Crystals of three elements screened for density

This section searches 9 crystals of three elements for a density of 10.419 g/cm³, within 0.300 g/cm³. Calculations are done individually with GPAW, using PBEsol.

The following table lists the candidates with their mean atomic masses, which are known beforehand.

| candidate | structure | mean atomic mass (u) |
|---|---|---|
| RbScS2 | R-3m | 48.64 |
| Co2PdS4 | spinel | 50.36 |
| ZnAlIn | P4mm | 69.06 |
| Si2Ge3Sn3 | Pmm2 | 78.77 |
| ZrTaCu2 | P4mm | 99.82 |
| NaAgCl2 | P3m1 | 50.44 |
| TlCu3O2 | R-3m | 71.17 |
| SrPt2As2 | P4/nmm | 125.52 |
| In5AgSe8 | F-43m | 93.84 |

Among crystals of three elements, a higher mean atomic mass has mostly been found together with a higher density in earlier results. This trend is used to select candidates. For TlCu3O2, the first candidate, the calculated density is 7.214 g/cm³. Below target. Next is ZrTaCu2, with a higher mean atomic mass (99.82 u). Result: 10.561 g/cm³. This is the required crystal. The search is complete after two runs.